Sought: one of 10 crystals that contain molybdenum with a Debye temperature of 370.6 K, within 10.0 K. Candidates are calculated one at a time with PBE in VASP.

Values of the mean nearest-neighbour distance, taken from earlier calculations, are listed for all candidates.

| candidate | structure | mean nearest-neighbour distance (Å) |
|---|---|---|
| PtIrWMo | Pmm2 | 2.7533 |
| NiMo3 | Cu3Au type | 2.7391 |
| HfMoN2 | P-3m1 | 2.2305 |
| TiRu2Mo | P4/mmm | 2.6464 |
| VMoH | Cm | 1.7967 |
| Ti2PtMo | Heusler | 2.7211 |
| Ta3Mo | Fm-3m | 2.8352 |
| Ta2OsMo | Heusler | 2.7747 |
| Al4RuMo | Cmmm | 2.6464 |
| TiMoN2 | Imm2 | 2.1589 |

Within crystals that contain molybdenum, earlier results show mean nearest-neighbour distance and Debye temperature mostly moving in opposite directions, a larger mean nearest-neighbour distance with a lower Debye temperature. This guides the search.

TiRu2Mo is calculated first and gives 443.1 K.

The value lies above the target, so Ta2OsMo is chosen for its larger mean nearest-neighbour distance, 2.7747 Å. It yields 372.9 K.

The result is within the tolerance. This crystal is the one sought, found after two runs.